Matching a set density of states near the Fermi level within films with (100) faces

This section looks for a crystal among 10 films with (100) faces whose density of states near the Fermi level is 0.30 states/eV per atom, within 0.02 states/eV per atom. Candidates are calculated one after another with PBEsol in SIESTA.

For each candidate, the mean nearest-neighbour distance is already known from earlier calculations:

```
candidate      crystal structure                    film  mean nearest-neighbour distance (Å)
SrRu2As2(100)             I4/mmm                   8.3 Å                               2.5695
WO2(100)                  rutile                  10.0 Å                               1.9307
Cd2TeSe(100)              P4/nmm                   6.2 Å                               2.7780
TiPtSi2(100)              Pmn2_1                   6.0 Å                               2.4924
NaYBi(100)                I4/mmm                   7.2 Å                               3.1413
NiCu2Ag(100)               I-4m2                   5.5 Å                               2.5309
ZnCu2(100)                I4/mmm                   5.3 Å                               2.4493
W4Mo(100)                      –  13 Å, W at the surface                               2.6262
NiPdGe2(100)              Pmn2_1                   5.3 Å                               2.3722
PdPtSi(100)                I-4m2                   6.0 Å                               2.4061
```

Among films with (100) faces, a larger mean nearest-neighbour distance has mostly gone with a higher density of states near the Fermi level in earlier results, and the search uses this as a guide.

The search begins with PdPtSi(100), which gives 0.23 states/eV per atom. That is too low, so a crystal with a larger mean nearest-neighbour distance comes next: TiPtSi2(100), with 2.4924 Å. It gives 0.60 states/eV per atom. A linear estimate from the last two results gives a mean nearest-neighbour distance of about 2.4224 Å. With 2.4493 Å, ZnCu2(100) is the closest of the remaining crystals, and it yields 0.30 states/eV per atom. This is the crystal that was looked for, so the search ends here.